# Finding the pressure that gives KBr (CsCl type) the volume per atom I want

The question is at which pressure the volume per atom of KBr (CsCl type) reaches 24.14 Å³, within 0.30 Å³, and PBEsol calculations in VASP 6.6.1 are used to find it. The choice is restricted to 0, 2, 4 and 8 GPa, since those are the only settings at which runs can be made.

The first run, at 0 GPa, gives 30.49 Å³.

At this point the result is too high. We know that pressure lowers the volume per atom, so the search moves to 4 GPa, and that run gives 26.28 Å³.

Continuing in the same direction to 8 GPa, since the previous step did not go far enough, gives 24.03 Å³.

The result is within the tolerance, which ends the search after three runs.